In this protocol the band gap of 13 crystals that contain lithium is calculated one crystal after the other with HSE06@PBE in GPAW until one of them reaches 1.52 eV within 0.20 eV. The structures used here were not relaxed in the present calculations but had previously been relaxed with PBE.

Already available for every candidate is the mean atomic mass, listed in the following table.

| candidate | structure | mean atomic mass (u) |
|---|---|---|
| LiSbSe2 | Cm | 72 |
| NaLiSe | half-Heusler | 36 |
| LiAlS2 | R3m | 25 |
| Li6WSiO8 | Pm | 24 |
| LiGaO2 | I4_1/amd | 27 |
| LiBiO3 | R-3c | 53 |
| CsLiS2 | P3m1 | 51 |
| SrCaLi8B4O12 | P2/m | 16 |
| Li4GeCS6 | Cm | 25 |
| Li2BiPF12 | P-1 | 30 |
| Cs2LiInF6 | Fm-3m | 50 |
| Li2Pt4BiAsO8 | P4mm | 75 |
| Li2AgH3 | C2/m | 21 |

Earlier results for crystals that contain lithium show that those with a higher mean atomic mass mostly have a smaller band gap, and this guides the choice of the next candidate.

The calculation for Li6WSiO8, the first candidate, yields 5.26 eV.

This is too high, so the next candidate should have a higher mean atomic mass. We choose LiBiO3, whose mean atomic mass is 53 u, and obtain 1.49 eV.

Since the value falls inside the tolerance, the search ends here with this crystal as the one sought.